The target is a minimum direct gap of 2.20 eV, with a tolerance of 0.10 eV. There are 14 crystals of two elements to choose from. Each minimum direct gap comes from an AM05 calculation in Elk. The input structures had been relaxed with r2SCAN.

For every candidate, the mean atomic mass is already available. The list follows.

| candidate | structure | mean atomic mass (u) |
|---|---|---|
| MgH2 | rutile | 9 |
| ZnS | zinc blende | 49 |
| AlP | zinc blende | 29 |
| TiO2 | I4_1/amd | 27 |
| HfO2 | fluorite | 70 |
| Rb2O | antifluorite | 62 |
| CaO | rock salt | 28 |
| ZnSe | zinc blende | 72 |
| Li2O | antifluorite | 10 |
| TaN | I4_1md | 97 |
| CuBr | zinc blende | 72 |
| CdS | wurtzite | 72 |
| CaH2 | rutile | 14 |
| HfO2 | rutile | 70 |

The choice of candidate relies on earlier results for crystals of two elements. In those results, the minimum direct gap is mostly smaller where the mean atomic mass is higher.

First, ZnSe is calculated. It gives 1.28 eV.

This lies below the target. Next is Rb2O, whose mean atomic mass is lower, at 62 u. Its result is 2.22 eV.

The search is complete after two runs. This crystal meets the target.